### The effective hole mass of crystals that contain copper: selection of a crystal with the wanted value

The effective hole mass is calculated with PBE in GPAW 26.7.0 for one candidate at a time, until one of 11 crystals that contain copper gives 0.599 mₑ within 0.030 mₑ.

The band gap of each candidate is known from earlier calculations and is listed below.

```
candidate             band gap (eV)
GaCuAsF (I2_12_12_1)          0.384
CuAgBr2 (R3m)                 0.376
RbLiCu2Te2 (P-3m1)            0.708
Na4CuAuP2 (C2/m)              0.544
Zn2AlCuSe4 (I-42m)            0.823
Cu7AuO4 (C2/m)                0.341
TaCu2AgTe2S2 (P2)             1.321
AlCuS2 (I-42d)                1.624
ScZn2CuSe4 (I-42m)            1.282
SrScCuS3 (Cmcm)               0.947
Cu3AgSO (R3m)                 1.055
```

The choice is guided by a trend seen in earlier results for crystals that contain copper: the band gap and the effective hole mass mostly rise together. The first candidate is RbLiCu2Te2, with an effective hole mass of 0.235 mₑ. This is too low, so a crystal with a larger band gap is taken next: Zn2AlCuSe4, with 0.823 eV. It gives 0.297 mₑ. The linear estimate based on the last two results is a band gap of 1.383 eV. TaCu2AgTe2S2, with 1.321 eV, is the closest candidate left, and 0.575 mₑ is obtained. The crystal sought is thus identified after three runs.